Which strain along [0001] under uniaxial stress gives Si3C (P3m1) a uniaxial stress of -3.352 GPa, within 0.600 GPa? Calculations with PET-OMAD-S in UPET settle this. Only -2.4, -1.2, +1.2 and +2.4 % are available as settings for the runs.

At -2.4 %, the first calculation yields -6.553 GPa. With the value too low, we turn to +1.2 %, because more stretching needs more tensile stress. This run gives 3.156 GPa. A straight line through the last two points meets the target at roughly -1.2 %. At -1.2 %, the nearest setting, we get -3.330 GPa. This meets the target of -3.352 GPa within the tolerance, which ends the search after three runs.